This search fixes the strain along [010] under uniaxial stress for which Si6GeSn (Pm) reaches a volume per atom of 22.01 Å³, give or take 0.01 Å³. Calculations: PET-MAD-S 1.6, UPET 0.3.1. The setup allows runs at -0.75, 0, +0.75 and +1.5 % and at no other settings.

We start at 0 % and get 22.10 Å³. So far the value is too high, and stretching a crystal usually gives it more volume. This points to -0.75 % as the next setting. It gives 22.01 Å³. That lies close enough to 22.01 Å³, and the search ends after two runs.